For SiO2 (P6_3/mmc), I searched for the share of Si replaced by Ge that gives a lattice parameter c of 8.5305 Å within 0.0300 Å, using LDA in SIESTA 5.4.2. The setting can only take the values 0, 25, 50, 75 and 100 %.

I began at 25 % and got 8.7238 Å. Too high. With a single point the direction is unknown, so a second run at 0 %: 8.5450 Å. Within tolerance. The answer is 0 %, with 8.5450 Å (two runs in total).